## Search for a given basal-plane Drude plasma energy among crystals that contain molybdenum

The question was which of 11 crystals that contain molybdenum had a basal-plane Drude plasma energy of 3.5 eV, within 0.1 eV. The basal-plane Drude plasma energy was calculated for one candidate at a time with r2SCAN in the unnamed plane-wave code. Values of Fermi velocity from earlier calculations were available for all candidates and are given below.

| candidate | structure | mean Fermi velocity (×10⁵ m/s) |
|---|---|---|
| TiAlWMo | P4mm | 3.109 |
| Mo2AlC | P-6m2 | 3.670 |
| Pd2Mo | I4/mmm | 2.106 |
| PtRhMo2 | P4mm | 5.051 |
| MoP | WC type | 6.392 |
| Mo2SiC | P-6m2 | 4.513 |
| Mo2SbP | P-6m2 | 4.985 |
| MoB2 | P6/mmm | 6.636 |
| TiMoN | P3m1 | 4.970 |
| TiMoC | R3m | 2.636 |
| WMoC2 | P-6m2 | 5.530 |

In earlier results for crystals that contain molybdenum, those with a higher Fermi velocity tended to have a higher basal-plane Drude plasma energy. Candidates were chosen with this in mind.

1. The search began with WMoC2, which gave 3.8 eV.
2. To bring the value down, PtRhMo2 was calculated next, its Fermi velocity being 5.051 ×10⁵ m/s and thus lower. The result was 6.5 eV.
3. PtRhMo2 went against the expected trend, moving away from the target, which showed that more than the Fermi velocity mattered. To bring the value down, Pd2Mo was calculated next, its Fermi velocity being 2.106 ×10⁵ m/s and thus lower. The result was 2.7 eV.
4. Taking a linear estimate through the two latest results, the target corresponded to a Fermi velocity of about 2.726 ×10⁵ m/s. TiMoC came nearest with 2.636 ×10⁵ m/s and gave 3.1 eV.
5. Drawing a straight line through the previous two results pointed to a Fermi velocity of about 3.166 ×10⁵ m/s. Among those left, TiAlWMo (3.109 ×10⁵ m/s) was closest. Its result was 3.5 eV.

The search ended here, since this was the crystal that had been sought.